We search for the strain along [1-100] under uniaxial stress that brings the minimum direct gap of GaAlSb2 (P3m1) to 0.762 eV ± 0.007 eV. All runs use LAK in VASP 6.6.1. Structures were taken from an earlier relaxation with LDA. Calculations can be done at 0, +0.5, +1 and +1.5 % only.

First run: 0 %, giving 0.812 eV. The first run was at an end of the available range, and the result came out too high. This leaves settings on one side only. The next choice is +1 %, which gives 0.717 eV.

Drawing a straight line through the last two results gives about +0.53 %. At +0.5 %, the nearest setting, the result is 0.766 eV. The value 0.766 eV at +0.5 % meets the target of 0.762 eV. This took three runs.